At which strain along [0001] under uniaxial stress does the uniaxial stress of CoNiSi4 (R-3m) reach 2.314 GPa, within 0.400 GPa? Calculations with LDA in CP2K 2026.2 are used to find out. Results can be obtained at -1.5, -0.75, +0.75 and +1.5 %, but not at intermediate settings.

At -1.5 %, the starting point, the result is -4.642 GPa. The current result is too low, and more stretching needs more tensile stress. This points to -0.75 % as the next setting. The run there gives -2.332 GPa. By a linear estimate from the two most recent runs, the target lies at about +0.76 %. At +0.75 %, the nearest available setting, the result is 2.150 GPa. The search ends here, after three runs. The result is within the tolerance.